For SnTe (rock salt), the uniaxial strain along z is varied until the shortest interatomic distance reaches 3.17 Å within 0.01 Å. All runs use r2SCAN in the unnamed plane-wave code. The set of permitted settings is limited to -3, -2.5, -2, -1.5, -1, -0.5 and 0 %.

The initial run is made at −2 % and gives 3.12 Å.

The current value is too low. Since stretching a crystal usually moves its atoms apart, the next run uses −1.5 %, which gives 3.14 Å.

The result moved toward the target but fell short, so the next run is at −0.5 %, further on. It gives 3.17 Å.

The search ends at −0.5 %, where the result of 3.17 Å is within the tolerance.